Goal: find one of 12 crystals of space group C2/m with a minimum direct gap of 1.8 eV, within 0.1 eV. Candidates are calculated one by one with HSEsol in VASP 6.6.1. Before these calculations, all structures had been relaxed with r2SCAN.

For all candidates, the mean atomic mass is known in advance:

```
candidate   mean atomic mass (u)
Ti2SiGeO8                     27
CdSnO3                        56
SiGeSn2O8                     39
TiPt2SnS8                     68
Pb3Te2Se                     159
Zr2SiGeO8                     34
CdCu2SnO4                     53
Y5Al3N8                       40
Sc5GaN6                       32
Hf2N2O                        80
ZrPtSn2Se8                    96
Cd2Pb3Se5                    124
```

For crystals of space group C2/m, earlier results link the two properties. Those with a higher mean atomic mass mostly have a smaller minimum direct gap. The next candidate is chosen on this basis.

The first candidate is TiPt2SnS8. Its minimum direct gap comes out as 1.4 eV. Too low. We pick a candidate with a lower mean atomic mass, CdCu2SnO4 (53 u). The result is 1.8 eV. The search is complete. This is the crystal it was looking for.